In this example we search 10 crystals that contain arsenic for one with a maximum zone-centre phonon frequency without LO shift of 230.74 cm⁻¹, within 7.00 cm⁻¹. Each candidate's maximum zone-centre phonon frequency without LO shift is calculated in turn with MACE-MPA-0 in MACE.

Earlier calculations give the bulk modulus for every candidate, as shown here.

```
candidate   structure  bulk modulus (GPa)
Ga5AsP4          Imm2               79.31
GaInAs2         P-4m2               55.64
Rb5Sr2As3      I4/mmm               17.04
KBaFe4As4        C2/m               93.77
Al5InAs5P          Cm               78.36
Ti2Ru2AsP         P-6              204.68
HfTa3As2C2       P3m1              226.76
Ga7InAs3P5         Cm               75.07
OsAsP          Pmn2_1              203.99
ScVAlAs        Pmn2_1              104.33
```

In earlier results for crystals that contain arsenic, the bulk modulus and the maximum zone-centre phonon frequency without LO shift mostly rise together, with a higher bulk modulus going with a higher maximum zone-centre phonon frequency without LO shift. This tells us which candidate to pick.

The search starts with Ga7InAs3P5, for which we obtain 357.00 cm⁻¹. That is too high, so we pick a crystal with a lower bulk modulus: Rb5Sr2As3, whose bulk modulus is 17.04 GPa. It gives 125.40 cm⁻¹. A linear estimate from the last two results suggests a bulk modulus of about 43.43 GPa. Among those left, GaInAs2 is nearest at 55.64 GPa. Its result is 228.57 cm⁻¹. That is close enough to the target of 230.74 cm⁻¹, so the search ends with this crystal.